This section finds, by PET-OMAD-S calculations in UPET, the pressure at which the isotopically pure lattice thermal conductivity at 300 K of Na2O (antifluorite) comes within 1 W/(m K) of 27 W/(m K). Calculations are available only at 0, 5, 10 and 15 GPa.

An initial calculation at 0 GPa gives 7 W/(m K). The value from the first run, taken at the outermost setting, was too low. This left one side of the range open, and 5 GPa was tried next, with the result 12 W/(m K). A further step in the same direction, to 10 GPa, gives 20 W/(m K). A straight line through the last two results puts the target near 14.4 GPa. At 15 GPa, the nearest setting available, the value is 27 W/(m K). The deviation from the target 27 W/(m K) is within the tolerance, so the search stops here.

The table below gives every run in chronological order.

| pressure (GPa) | lattice thermal conductivity at 300 K, single isotopes (W/(m K)) |
|---|---|
| 0 | 7 |
| 5 | 12 |
| 10 | 20 |
| 15 | 27 |